# Identifying, among crystals that contain indium, a crystal with a given maximum zone-centre phonon frequency without LO shift

Among 13 crystals that contain indium, a crystal with a maximum zone-centre phonon frequency without LO shift of 874.20 cm⁻¹, within 20.00 cm⁻¹, was sought by calculating the maximum zone-centre phonon frequency without LO shift of one candidate after another with PET-MAD-S 1.6 in UPET 0.3.1. Each candidate's mean atomic mass, which is known in advance, appears in the following table.

```
candidate    structure  mean atomic mass (u)
Al2In3Sb4P         R3m                 91.64
Ga2In2Sb3As       Pmm2                101.16
La2InAgSb4       P-4m2                123.44
GaIn3P4           Cmmm                 67.26
Ga3In3AsP5        P3m1                 65.29
Ga2InSb3         I-4m2                103.26
Al3In2BN6           Cm                 33.79
AlIn2AsP2           Cm                 65.58
In2AsN            P3m1                 79.64
In4SbAs2P         P3m1                 95.23
InCu3PdBi        P-6m2                103.48
InAuSn2         P4/mmm                137.30
InCuSe2            R3m                 84.08
```

Among crystals that contain indium, a higher mean atomic mass has in earlier results mostly gone with a lower maximum zone-centre phonon frequency without LO shift, which served as a guide in choosing the next candidate.

The search begins with Ga3In3AsP5, which gives 375.97 cm⁻¹. As the value is below the target, Al3In2BN6 is chosen next for its lower mean atomic mass of 33.79 u, and it gives 865.41 cm⁻¹. This crystal is therefore the one that was sought, and the search ended there.